The search covers 10 sheets that contain selenium, of which one with a band gap of 0.948 eV, to within 0.040 eV, is required. Each candidate is calculated individually with LAK in VASP.

The mean nearest-neighbour distance of each candidate is known from earlier calculations and is listed below.

```
candidate      mean nearest-neighbour distance (Å)
Zr2TiSe3S3                                  2.5372
Sb2Se3                                      2.8771
PtSeS                                       2.4440
MoSeS                                       2.4726
Sc2TeSeS                                    2.6808
BiSbTe2Se                                   3.0727
AlGa2In3Se3S3                               2.5071
Pt2SnSe4S2                                  2.4892
ZrSeS                                       2.6326
SbAsTe2Se                                   2.9338
```

For sheets that contain selenium, earlier results suggest that a larger mean nearest-neighbour distance usually accompanies a smaller band gap, and the candidates are chosen with this in mind.

PtSeS is calculated first and gives 1.761 eV.

To lower the result, the search moves to a larger mean nearest-neighbour distance, selecting Sc2TeSeS (2.6808 Å). The value obtained is 1.568 eV.

Being too high, this value points to a crystal with a larger mean nearest-neighbour distance. SbAsTe2Se, with 2.9338 Å, is calculated next and gives 0.873 eV.

A straight line through the preceding two results meets the target at a mean nearest-neighbour distance of approximately 2.9065 Å. The candidate closest to this is Sb2Se3, with 2.8771 Å, and it yields 0.934 eV.

Sb2Se3 meets the target with 0.934 eV.